The aim is to identify the biaxial strain in the (001) plane for which the band gap of Ba3ZrHf2O9 (P4/mmm) equals 3.31 eV to within 0.01 eV. This is addressed by calculations with VASP 6.6.1 at the PBEsol level. The set of settings for which runs are possible is limited to -0.5, 0, +0.5 and +1 %.

Starting at -0.5 %, the calculation yields 3.33 eV. Since the value at the extreme setting used first was too high, the search was continued on the only remaining side, with +0.5 %. A value of 3.27 eV was obtained. A straight line through the last two results reaches the target at about -0.17 %. The nearest available setting, 0 %, gives 3.31 eV. This is within the tolerance of the target, 3.31 eV, and the search was ended after three runs.